The aim was to find the share of Te replaced by Si at which the lattice parameter a of Sb2Te3 (R-3m) reached 4.3209 Å, within 0.0060 Å. Each run was a rev-vdW-DF2 calculation in VASP 6.6.1. Only 0, 4.76, 8.33 and 16.67 % were available as settings for the runs.

A first run was made at 4.76 %, giving 4.2841 Å. The value fell short of the target, and one run alone gave no direction. A run at 16.67 % followed and gave 4.1964 Å. Since the value had moved away from the target, the next setting was 0 %, in the other direction. It gave 4.3193 Å. This met the target within the tolerance. In all, three runs were made.